A search among crystals that contain titanium for a prescribed density of states near the Fermi level

The target is a density of states near the Fermi level of 0.281 states/eV per atom, within 0.010 states/eV per atom, among 9 crystals that contain titanium. The density of states near the Fermi level is obtained for one candidate at a time from HSE06 calculations in VASP 6.6.1. Prior to these calculations, all structures were relaxed with PBEsol. For all candidates, the mean atomic mass is available beforehand. The values are as follows.

```
candidate  structure  mean atomic mass (u)
TiAlRu6         Pmm2                 85.16
Ti3FeS6          R-3                 39.18
TiAlCu6         Pmm2                 57.02
Ti3MnS6          R-3                 39.09
Ti3VS6           R-3                 38.69
TiSe       NiAs type                 63.42
TiVSi4          F222                 35.19
TiGe           P2_13                 60.25
TiAlNi6         Pmm2                 53.38
```

Among crystals that contain titanium, a higher mean atomic mass has mostly gone with a higher density of states near the Fermi level in earlier results, and the search makes use of this. For Ti3MnS6, the first candidate, the calculated density of states near the Fermi level is 0.205 states/eV per atom. As the value falls short of the target, the next candidate is chosen with a higher mean atomic mass. This is TiAlNi6 (53.38 u), which yields 0.283 states/eV per atom. Having reached the target after two runs, the search ends with this crystal.